## Biaxial strain in the (001) plane at which AlInB2Sb4 (Cm) attains the wanted mean nearest-neighbour distance

Sought is the biaxial strain in the (001) plane at which AlInB2Sb4 (Cm) has a mean nearest-neighbour distance of 2.3711 Å, within 0.0020 Å. Calculations with PBEsol in VASP are used. Calculations can be carried out only at -3, -2, -1 and 0 %.

At 0 %, a value of 2.4041 Å is obtained.

It is known that stretching a crystal usually moves its atoms apart. With the current value too high, -1 % was therefore chosen next, and 2.3933 Å was obtained.

A straight line through the last two runs reaches the target at about -3.1 %. The nearest available setting is -3 %, which gives 2.3723 Å.

With this, 2.3711 Å is matched within the tolerance after three runs, and the search is closed.